**Finding the pressure that gives In3Pd3Sn2 (R3m) the wanted lattice parameter a**

Which pressure gives In3Pd3Sn2 (R3m) a lattice parameter a of 4.515 Å, within 0.003 Å? Calculations with PBE in VASP will tell us. Our options for the calculation are 0, 2, 4 and 6 GPa. Any answer has to be one of these.

Starting with 0 GPa, the result is 4.541 Å. We are too high at this point. The physics helps here: pressure usually shortens the lattice parameters. So we move to 2 GPa, and that gives 4.516 Å. Here the result is inside the tolerance, and the search is done after two runs.